**Searching crystals of two elements for a chosen estimated Vickers hardness**

The goal was to find, among 10 crystals of two elements, a crystal with an estimated Vickers hardness of 6.5 GPa, give or take 0.1 GPa. Candidates were calculated one by one with MACE-MPA-0 in MACE.

Earlier calculations had already given the volume per atom of each candidate, as listed below.

| candidate | structure | volume per atom (Å³) |
|---|---|---|
| Ge9Sn | R3m | 24.5 |
| AlN | zinc blende | 10.7 |
| InN | wurtzite | 16.2 |
| Ge9Sn | Imm2 | 24.4 |
| Si11Ge | Pmm2 | 20.7 |
| GaAs | zinc blende | 23.6 |
| SiGe11 | P3m1 | 23.1 |
| Si5Ge9 | R3m | 22.2 |
| Si3Sn5 | P3m1 | 29.4 |
| SnC | wurtzite | 16.3 |

For crystals of two elements, earlier results suggested that a larger volume per atom usually meant a lower estimated Vickers hardness, so the search followed that lead. The calculation for Ge9Sn (Imm2), the first candidate, gave 5.4 GPa. With the result too low, the next pick was SiGe11, whose volume per atom was smaller at 23.1 Å³. It gave 6.5 GPa. SiGe11 gave 6.5 GPa, close enough to 6.5 GPa. In all, two runs were needed.